Target: a density of 16.473 g/cm³, within 0.300 g/cm³. Candidates: 11 crystals of space group Amm2. Method: PET-OMat-S in UPET 0.3.1, one candidate per run.

Known values of the mean atomic mass for all candidates are given in the following table.

```
candidate    mean atomic mass (u)
HfTiPb2S6                    83.3
Fe3Ni5Pt4                   103.4
CuAg3Pd2Sn2                 104.7
Ag5PS4Cl2                    64.1
FeCo9                        58.6
MnFe2Ni2Pd3                  75.4
NiCu2Ag3Sn2                  93.4
MgV2SnO8                     31.1
VW2N3                        76.8
Cr3Pt2Re3                   138.1
Fe2CoNi2Pd3                  75.9
```

Earlier results for crystals of space group Amm2 show that those with a higher mean atomic mass mostly have a higher density. This guides the choice of candidates.

1. The search starts with MnFe2Ni2Pd3, which gives 9.350 g/cm³.
2. Below target. Next is Cr3Pt2Re3, with a higher mean atomic mass (138.1 u). Result: 16.288 g/cm³.

This is the required crystal. The search is complete after two runs.